To find the pressure that gives NaCl (rock salt) a mean nearest-neighbour distance of 2.78 Å within 0.01 Å, I ran PET-OMat-S calculations in UPET 0.3.1. The setup allows runs at 0, 1, 2, 3 and 4 GPa and at no other settings.

I started at 0 GPa, which gives 2.85 Å. The value so far is too high. Since pressure usually brings the atoms closer together, the next run was 2 GPa, which gave 2.78 Å. The result is within the tolerance. The search is finished after two runs.